## PbO (P4/nmm): the uniaxial strain along x required for a prescribed band gap

The aim was to find the uniaxial strain along x that brings the band gap of PbO (P4/nmm) to 1.23 eV, within a tolerance of 0.01 eV, on the basis of PBE+D3(BJ) calculations carried out in the unnamed plane-wave code. Runs can be carried out only at -3, -2.4, -1.8, -1.2, -0.6 and 0 %, with no intermediate settings.

The first run, at 0 %, gives 1.27 eV. With the first run placed at one end of the range of settings and its result too high, all remaining candidates lie on a single side. Among them, -1.2 % comes next, and it gives 1.19 eV. A straight line through the last two runs reaches the target at about -0.60 %. The nearest available setting is -0.6 %, which gives 1.23 eV. The value is within the tolerance, which ends the search.